Here we search for the thickness of a film with (001) faces that gives BaO2 (I4/mmm) an electron affinity of 1.61 eV, to within 0.03 eV. The calculations are done with r2SCAN, using the unnamed plane-wave code. Before we look for an answer, keep in mind that calculations can only be run at a fixed set of settings, namely 3.4, 6.9, 10.3 and 13.7 Å.

We begin at 3.4 Å. This first run gives 1.28 eV. A value that is too low at an extreme setting narrows the search a good deal: only the settings on one side are left. Following this, we move on to 10.3 Å. The calculation gives 1.75 eV.

The target lies between the results at 3.4 Å and 10.3 Å, so the next run is at 6.9 Å, which lies between them. It gives 1.63 eV. This is close enough to the target of 1.61 eV, so the search ends after three runs.